Finding the biaxial strain in its plane at which BiSbTe2Se (single layer) reaches a set mean nearest-neighbour distance

For BiSbTe2Se (single layer), find the biaxial strain in its plane at which the mean nearest-neighbour distance comes to 3.023 Å within 0.003 Å. Each run is a calculation with r2SCAN+D3(BJ) in VASP. Runs can be done only at -3, -1.5, 0, +1.5 and +3 %.

A first calculation at -3 % yields 2.983 Å.

Here the value is too low. It is known that stretching a crystal usually moves its atoms apart, so 0 % is chosen next. The run gives 3.010 Å.

Next comes +1.5 %, the available setting nearest to +1.4 %, where a straight line through the last two runs reaches the target. It gives 3.024 Å.

Since this lies within the tolerance of the target value, no further runs are needed.